The question is at which strain along [001] under uniaxial stress the volume per atom of AlRu (CsCl type) reaches 13.178 Å³, within 0.008 Å³. I answered it with PBEsol calculations in VASP 6.6.1. The calculations can only be done at -1.6, -0.8, 0, +0.8 and +1.6 %. Any answer has to come from that set.

The first run, at +1.6 %, gives 13.256 Å³. The current value is too high, and stretching a crystal usually gives it more volume. That makes 0 % the sensible next step. It gave 13.176 Å³. This one is inside the tolerance, which ends the search.